## Selecting from crystals of space group C2/c by their mean nearest-neighbour distance

Here we search among 10 crystals of space group C2/c for one with a mean nearest-neighbour distance of 2.51 Å, within 0.03 Å. Each candidate is calculated in turn with PBE+D3(BJ) in GPAW.

The mean atomic mass of each candidate is already known and is listed below.

```
candidate  mean atomic mass (u)
ZrCl4                     46.60
SnCl4                     52.10
BiAsN2F2                  58.32
PtSnSe4                  104.95
ZnWO4                     52.20
TiIrBr6                   89.94
PdBr2                     88.74
TiCl4                     37.93
HfCl4                     64.06
TaPtSe4                  115.32
```

Within crystals of space group C2/c, earlier results show the mean atomic masses and mean nearest-neighbour distances mostly rising together, with a higher mean atomic mass usually meaning a larger mean nearest-neighbour distance. This is what guides our choice.

1. ZnWO4 goes first, with a mean nearest-neighbour distance of 1.85 Å.
2. The result is below the target, so we pick a crystal with a higher mean atomic mass. PtSnSe4, at 104.95 u, gives 2.55 Å.
3. That is too high, so next comes a crystal with a lower mean atomic mass: TiIrBr6, whose mean atomic mass is 89.94 u. It gives 2.50 Å.

So this is the crystal in question, and no further candidates need to be checked.